Question: which of 15 films with (11-20) faces has an ionisation energy of 5.407 eV, within 0.090 eV? The ionisation energy is calculated for one candidate at a time with PBE in SIESTA. Structures used here had been relaxed beforehand with PBEsol.

Below are the candidates with their band gap, obtained in earlier calculations.

```
candidate          crystal structure                   film  band gap (eV)
ScAlN2(11-20)                   P3m1                 10.0 Å          2.355
AlInAs2(11-20)                   R3m                  6.2 Å          0.417
GaInN2(11-20)                    R3m                 10.1 Å          0.755
BiSb(11-20)                      R3m                  6.7 Å          0.267
AlGaAsP(11-20)                     –  8 Å, P at the surface          1.194
GeTe(11-20)                      R3m                 10.4 Å          0.600
Mn3Cd2Te5(11-20)                 R3m                  4.5 Å          0.512
Al3In2As5(11-20)                 R3m                  8.3 Å          1.169
AlGaO3(11-20)                    R-3                  7.3 Å          2.334
AlGaSbP(11-20)                   R3m                  6.1 Å          0.000
LiTaO3(11-20)                    R3c                  5.1 Å          3.882
Li2NbBiO6(11-20)                 R-3                  5.2 Å          1.162
Ga2SbAs(11-20)                   R3m                  8.3 Å          0.874
Be3HgSe2S2(11-20)                R3m                  7.3 Å          1.954
In2AsP(11-20)                   P3m1                  6.3 Å          1.151
```

As earlier results for films with (11-20) faces show, a larger band gap usually means a higher ionisation energy. Candidates are chosen with this in mind. A first calculation for In2AsP(11-20) returns 5.252 eV. With the result too low, the search moves to AlGaAsP(11-20), whose band gap is 1.194 eV, a larger value. It yields 5.295 eV. Since the result falls short, AlGaO3(11-20) is chosen for its larger band gap of 2.334 eV. Result: 6.982 eV. With the result too high, the search moves to Be3HgSe2S2(11-20), whose band gap is 1.954 eV, a smaller value. It yields 5.535 eV. Search status: closed without a match. Based on the results so far and the rule guiding the search, the wanted crystal should have a band gap between 1.194 eV and 1.954 eV. None of the untried candidates falls in that range. The closest result was that of AlGaAsP(11-20), at 5.295 eV.